The question was which of 11 crystals that contain antimony has an effective hole mass of 0.090 mₑ, within 0.020 mₑ. We calculated the effective hole mass for one candidate at a time with PBEsol in the unnamed plane-wave code.

From earlier calculations we had the following values of band gap for the candidates.

| candidate | structure | band gap (eV) |
|---|---|---|
| Al6SbAs5 | P3m1 | 0.477 |
| Al2In3SbP4 | Cm | 0.760 |
| Mg2Ge2Sb3P | C2 | 0.514 |
| SrLi2CdSb2 | Pmc2_1 | 0.420 |
| K2AgSbCl6 | Fm-3m | 1.077 |
| Al3GaGeSb2Te | Cm | 0.630 |
| AlSb | zinc blende | 1.139 |
| TaSbO4 | I-4m2 | 0.598 |
| AlGa2InSb2AsP | Cm | 0.369 |
| Al5In2Sb6As | Cm | 0.576 |
| SbNO | I2_12_12_1 | 1.075 |

Among crystals that contain antimony, a larger band gap had mostly gone with a larger effective hole mass in earlier results, and we chose candidates accordingly. First calculated was SrLi2CdSb2, with an effective hole mass of 0.236 mₑ. Too high. The next candidate, AlGa2InSb2AsP, had a smaller band gap of 0.369 eV and came out at 0.077 mₑ. This was the crystal we were looking for, so the search ended after two runs.